**Finding the thickness of a film with (001) faces that gives Pd (fcc) a target mean nearest-neighbour distance**

The target is a mean nearest-neighbour distance of 2.745 Å for Pd (fcc), with a tolerance of 0.001 Å. We vary the thickness of a film with (001) faces and compute each setting with r2SCAN+SOC in the unnamed code. We restrict the calculations to the settings 5.8, 7.8, 9.7 and 11.6 Å, since the setup admits no others.

We start at 5.8 Å and obtain 2.743 Å. With the first setting at the edge of the range and its value too low, the search has only one direction to go. It proceeds to 7.8 Å, which gives 2.745 Å. The value falls within the tolerance. We stop the search.